At which biaxial strain in the (010) plane does the mean nearest-neighbour distance of Ga3InO6 (Cm) come to 1.8934 Å, within 0.0010 Å? This is determined here by calculations with PBE, carried out in the unnamed plane-wave code. Runs can be performed at -3, -2, -1 and 0 %, and at no settings in between.

The first run, at -3 %, gives 1.8866 Å. At this point the result is too low. It is known that stretching a crystal usually moves its atoms apart. This points the search toward -1 %, where the value is 1.9007 Å. A straight line through the last two runs reaches the target at about -2.0 %. The nearest available setting is -2 %, which gives 1.8938 Å. This meets the target of 1.8934 Å within the tolerance, so the search stops after three runs.

All runs are collected in the following table in the order in which they were carried out.

| strain (%) | mean nearest-neighbour distance (Å) |
|---|---|
| -3 | 1.8866 |
| -1 | 1.9007 |
| -2 | 1.8938 |